**Crystals of two elements screened for a target Debye temperature**

The goal is a Debye temperature of 379 K, within 20 K, and the candidates are 16 crystals of two elements. Calculations with PET-OMat-S in UPET are done for one candidate at a time.

The following table gives the mean atomic mass of every candidate. These values are known beforehand.

\begin{tabular}{lr}
\hline
candidate & mean atomic mass (u) \\
\hline
Cu2Ir (I4/mmm) & 106.44 \\
Cu4Ag3 (I4/mmm) & 82.54 \\
RhRu3 (P-6m2) & 101.53 \\
GeSb (rock salt) & 97.19 \\
Co2Ag (I4/mmm) & 75.25 \\
Co3Pb2 (R-3m) & 118.24 \\
Pt5Ir4 (I4/mmm) & 193.81 \\
Tl2Pt (I4/mcm) & 201.28 \\
SiC (NiAs type) & 20.05 \\
NbO2 (rutile) & 41.63 \\
Co5Mo3 (R32) & 72.81 \\
NiCu7 (Fm-3m) & 62.94 \\
Ta3Ge5 (Pmmm) & 113.25 \\
Ni2Sn (P6\_3/mmc) & 78.70 \\
AlAg7 (Fm-3m) & 97.76 \\
CuCl (zinc blende) & 49.50 \\
\hline
\end{tabular}

For crystals of two elements, earlier results indicate that the Debye temperature is mostly lower where the mean atomic mass is higher. The choice of candidates follows this trend.

The first candidate is Co3Pb2, and its Debye temperature comes out at 195 K. That is too low. A candidate with a lower mean atomic mass is needed, so Co2Ag (75.25 u) comes next and gives 336 K. From the last two results, a straight line reaches the target at a mean atomic mass of roughly 62.14 u. The remaining candidate closest to this is NiCu7, at 62.94 u, and it gives 367 K. This is the crystal the search was looking for.